Finding the biaxial strain in the (010) plane at which AlGaIn2O6 (Cm) reaches a target band gap

The question is at which biaxial strain in the (010) plane the band gap of AlGaIn2O6 (Cm) reaches 3.777 eV, within 0.005 eV. This can be answered with calculations using mBJ in VASP. All structures used here come from an earlier relaxation with r2SCAN. The set of settings is fixed at -0.5, 0, +0.5 and +1 %, and runs outside that set are not possible.

At +0.5 % the result is 3.727 eV. This is too low. One run does not show which direction to move in, so the second run is at −0.5 %, giving 3.778 eV. That falls within the tolerance around the target, which ends the search. Between the runs, an interpolation gives about −0.480 % as the setting for exactly 3.777 eV.